### Tuning the volume per atom of TiRuTe (half-Heusler) through the biaxial strain in the (111) plane

The question was at which biaxial strain in the (111) plane the volume per atom of TiRuTe (half-Heusler) reached 19.542 Å³, within 0.040 Å³. We answered it with PBE calculations in VASP. We could run the calculations at 0, +1.5, +3 and +4.5 % and at no other settings.

First we tried 0 %. That gave 19.232 Å³. Stretching a crystal usually gives it more volume. The value so far was too low, so this fixed the side to search. We ran +3 % and obtained 19.812 Å³. From the last two runs, a straight line gave about +1.6 %. We took +1.5 %, the closest available. It gave 19.518 Å³. The target was 19.542 Å³, and this result fell within the tolerance. The search ended.